I looked for the biaxial strain in the (0001) plane that gives YAlGaInO6 (R3) a minimum direct gap of 2.78 eV, allowing 0.02 eV either way. The calculations use PBEsol in SIESTA. The crystal structures were relaxed beforehand with r2SCAN, not with the method used here. The available runs cover -0.5, 0, +0.5 and +1 % and nothing in between.

The run at 0 % comes out at 2.89 eV. The result lies above the target. I do not yet know which way to go, so I try +1 %, which gives 2.68 eV.

From a straight line through the last two runs I expect the target near +0.52 %, so I go to +0.5 %, the closest available. The result is 2.78 eV. That is within the tolerance, so I ended the search here after three runs.